For In5SbP4 (I-4m2), the volume per atom depends on strain along [100] under uniaxial stress. The aim is a value of 27.071 Å³, within 0.020 Å³. The calculations are done with PET-MAD-S 1.6+D3(BJ) in UPET. The settings at which a calculation may be performed are restricted to -2, -1, 0, +1 and +2 %.

The first run is at -1 %. It gives 26.854 Å³. So far the result was too low. It is known that stretching a crystal usually gives it more volume. That pointed to 0 % as the next setting. The run gave 26.980 Å³. Draw a straight line through the last two results. It meets the target near +0.7 %. The closest setting is +1 %, which gives 27.072 Å³. The value is close enough to the target. No further runs are needed.